### Adjustment of thickness of a film with (010) faces for a prescribed minimum direct gap of Ba3P4 (Fdd2)

For Ba3P4 (Fdd2), the thickness of a film with (010) faces is to be found at which the minimum direct gap equals 0.59 eV to within 0.03 eV. The question is answered by calculations with PBE, using the unnamed code. No settings other than 4.6, 9.2, 13.8 and 18.3 Å were considered in the calculations.

The value obtained in the first run, at 18.3 Å, is 0.45 eV.

The extreme setting used first gave too low a value. Consequently, only the settings on one side were left to be tried, and the run with 13.8 Å followed, yielding 0.51 eV.

Continuing in the same direction, a run at 9.2 Å is made, as the last step fell short. It yields 0.60 eV.

This value lies within the tolerance, so the search was concluded after three runs.

For reference, all runs are collected below in the order in which they were performed.

| thickness (Å) | minimum direct gap (eV) |
|---|---|
| 18.3 | 0.45 |
| 13.8 | 0.51 |
| 9.2 | 0.60 |